For LiNbO2 (P6_3/mmc), the band gap should be 1.637 eV, within 0.009 eV. Which biaxial strain in the (0001) plane gives this? PBEsol calculations in CP2K are used to find out. Runs are possible only at -1.5, -0.75, 0, +0.75 and +1.5 %.

At -1.5 %, the first run gives 1.776 eV. Run one used an end setting and came out too high. That leaves settings on one side only. Next is -0.75 %, which gives 1.743 eV. The last two runs give a straight line. It reaches the target at about +1.66 %. We run at +1.5 %, the nearest setting, and get 1.593 eV. From the last two runs, a straight line puts the target at about +0.84 %. The nearest setting is +0.75 %. There we get 1.638 eV. This meets the target 1.637 eV. No further runs are needed.

The runs are collected in the following table, in the order they were made.

<table>
<tr><th>strain (%)</th><th>band gap (eV)</th></tr>
<tr><td>-1.5</td><td>1.776</td></tr>
<tr><td>-0.75</td><td>1.743</td></tr>
<tr><td>1.5</td><td>1.593</td></tr>
<tr><td>0.75</td><td>1.638</td></tr>
</table>